Choosing from crystals that contain sulfur by minimum direct gap

Which of 11 crystals that contain sulfur has a minimum direct gap of 2.147 eV, within 0.100 eV? I calculated the minimum direct gap for one candidate at a time, using PBE0 in VASP 6.6.1. The geometries come from a prior relaxation with PBEsol. Below is the mean atomic mass of each candidate, which is already known.

\begin{tabular}{lrr}
\hline
candidate & structure & mean atomic mass (u) \\
\hline
Cd2Hg2SeS3 & P3m1 & 100.1 \\
CsNaS & P4/nmm & 62.7 \\
CoSbS & P2\_13 & 70.9 \\
Al2CS & P3m1 & 24.5 \\
Zn3Cd2Se2S3 & R3m & 67.5 \\
Cd2HgSeS2 & P3m1 & 94.8 \\
In2CS & P3m1 & 68.4 \\
BaNa2S2 & P-3m1 & 49.5 \\
Ga2CS & P3m1 & 45.9 \\
LiCdPS4 & I-4 & 39.8 \\
Zn3HgTe2SeS & P3m1 & 95.4 \\
\hline
\end{tabular}

The choice of candidates rests on earlier results for crystals that contain sulfur: those with a higher mean atomic mass mostly have a smaller minimum direct gap.

1. The first candidate is Zn3Cd2Se2S3, with a minimum direct gap of 2.972 eV.
2. That is too high, so the next candidate has a higher mean atomic mass: CoSbS, at 70.9 u. It gives 2.323 eV.
3. Since the value is too high, the next choice is Cd2HgSeS2, whose mean atomic mass is higher at 94.8 u. The result is 1.632 eV.

The search is finished without a match. Going by the results so far and the rule that guided the search, the mean atomic mass of the wanted crystal should lie between 70.9 u and 94.8 u, and none of the untried candidates lies in that range. The closest result was that of CoSbS, at 2.323 eV. This took three runs in total.